Among 12 antimony-doped crystals, we search for one with a change in volume per atom of 0.9 %, within 0.2 %. Candidates are calculated one at a time with PBEsol in VASP 6.6.1.

Earlier calculations give the distance to the site's neighbours of each candidate, listed below.

| candidate | crystal structure | defect | mean distance to neighbours (Å) |
|---|---|---|---|
| ZnCdSiO4 | I2_12_12_1 | Sb-doped, cell of 28 atoms | 1.959 |
| Sc5Pb3 | P6_3/mcm | Sb-doped, cell of 32 atoms | 3.139 |
| TiTaO4 | Cmmm | Sb-doped, −1% biaxial strain in the (100) plane, cell of 24 atoms | 2.136 |
| SiO2 | C2/c | Sb-doped, cell of 24 atoms | 1.983 |
| Li4GeO4 | Cmcm | Sb-doped, cell of 36 atoms | 1.986 |
| Si6Ge | Cm | Sb-doped, cell of 28 atoms | 2.579 |
| HfGeO4 | I4_1/a | Sb-doped, cell of 24 atoms | 2.006 |
| ZrPtSi | half-Heusler | Sb-doped, cell of 24 atoms | 2.716 |
| TiZnCdSe4 | I-4 | Sb-doped, −3% biaxial strain in the (001) plane, cell of 35 atoms | 2.724 |
| Ge4SnTe5 | Cm | Sb-doped, cell of 30 atoms | 2.887 |
| CdHgSeS | R3m | Sb-doped, −3% biaxial strain in the (0001) plane, cell of 28 atoms | 2.670 |
| TiCd2SnO6 | R3 | Sb-doped, cell of 40 atoms | 2.288 |

Earlier results for antimony-doped crystals show that those with a larger distance to the site's neighbours mostly have a smaller change in volume per atom, which guides the choice.

Sb-doped Si6Ge comes first and gives 1.2 %.

This is too high, so a crystal with a larger distance to the site's neighbours is next: Sb-doped CdHgSeS, at 2.670 Å. It gives 2.5 %.

Against the rule of thumb, Sb-doped CdHgSeS moved the result away from the target. The distance to the site's neighbours is not all that counts, and the search goes on. Since the value exceeds the target, Sb-doped Ge4SnTe5 follows, with a larger distance to the site's neighbours (2.887 Å) and a result of −1.2 %.

A straight line through the last two points meets the target at a distance to the site's neighbours of about 2.764 Å, so Sb-doped TiZnCdSe4 (2.724 Å) is next. It gives 1.0 %.

The result is within tolerance, and the search ends with this crystal after four runs.